Our aim is a volume per atom of 12.255 Å³ for SiC (wurtzite), within 0.200 Å³. The setting to vary is the share of Si replaced by Nb, and each run is a PBE calculation in VASP. Runs can be done at 0, 33.3, 50, 83.3 and 100 %, but not at any setting in between or beyond.

At 83.3 %, the first result is 12.739 Å³.

That is too high, and one run does not show which way to go, so a second run is made at 33.3 %. It gives 11.471 Å³.

Drawing a straight line through the last two points puts the target near 64 %, so we run at 50 %, the closest setting available, and get 11.899 Å³.

We stop here without a hit. The results for 50 % and 83.3 % bracket 12.255 Å³, and no setting lies between these two. Neither is within the tolerance. The closer one is 50 %, giving 11.899 Å³, and a straight-line estimate puts the target at about 64 %.

All runs from this study are collected in the following table, from first to last.

| share replaced (%) | volume per atom (Å³) |
|---|---|
| 83.3 | 12.739 |
| 33.3 | 11.471 |
| 50 | 11.899 |